Which of the crystals that contain copper had the effective hole mass we wanted

The question was which of 8 crystals that contain copper had an effective hole mass of 2.980 mₑ, within 0.020 mₑ. We calculated the effective hole mass one candidate at a time, with r2SCAN+D4 in VASP. The structures we used had already been relaxed with PBEsol, a different method from the one used here. Here is the band gap for each candidate, as known from earlier calculations.

| candidate | band gap (eV) |
|---|---|
| LiCu3O2 (R-3m) | 1.5 |
| CuSbSeO (R3m) | 0.5 |
| La2CuAgSe4 (Pma2) | 1.3 |
| KCu3O2 (R-3m) | 1.6 |
| Cu3AgO2 (R-3m) | 0.9 |
| Cu2AgBr3 (I-4m2) | 0.8 |
| La4Cu2AgAuSe8 (P2) | 1.3 |
| NaCu3O2 (R-3m) | 1.5 |

We relied on a trend from earlier results for crystals that contain copper: a larger band gap mostly came with a larger effective hole mass.

We started with Cu3AgO2, which gave 0.544 mₑ. To bring the value up, the next pick had a larger band gap. It was KCu3O2, whose band gap was 1.6 eV, and the result was 2.977 mₑ. So this was the crystal we had been looking for.